### Finding the biaxial strain in the (0001) plane that gives Mg3P2 (P-3m1) a chosen minimum direct gap

The aim is to find the biaxial strain in the (0001) plane that brings the minimum direct gap of Mg3P2 (P-3m1) to 3.15 eV within 0.02 eV. We calculate this with PBE0@PBE in GPAW. A relaxation with PBEsol provides the crystal structures used here. We compute this quantity only at -1, -0.5, 0, +0.5 and +1 %.

We start at 0 % and obtain 3.23 eV. This lies above the target, and one point cannot show how the value changes, so a second run follows at +1 %. It gives 3.05 eV. A straight line through the last two runs reaches the target at about +0.44 %. The nearest available setting, +0.5 %, gives 3.14 eV. With this value inside the tolerance around the target of 3.15 eV, the search concludes.